We want the biaxial strain in the (001) plane at which the volume per atom of NiSi2 (fluorite) comes to 12.93 Å³, give or take 0.01 Å³. Calculations with LDA in SIESTA should tell us. Keep in mind that the calculations can only be done at -1.2, 0, +1.2 and +2.4 %.

Our first run is at 0 %. It comes out at 12.83 Å³. So far the result is too low. We know that stretching a crystal usually gives it more volume, so that points to +1.2 % as the next setting. It gives 12.93 Å³. Good enough: it is inside the tolerance band around 12.93 Å³, so no further runs are needed.